For BaCa3O4 (C2/m), the aim is a band gap of 2.83 eV, within 0.01 eV. The question is what biaxial strain in the (010) plane gets there, and PBEsol calculations in Quantum ESPRESSO answer it. The search is confined to -2.25, -1.5, -0.75 and 0 %, as these are the only settings at which runs can be made.

To begin with, a calculation at 0 % yields 2.95 eV.
With the first run at a limit of the range and its value too high, the remaining candidates all lie on one side. Trying −1.5 % next gives 2.88 eV.
Drawing a straight line through the last two results points to roughly −2.57 %. The closest setting on offer, −2.25 %, yields 2.83 eV.
Close enough: the search is complete.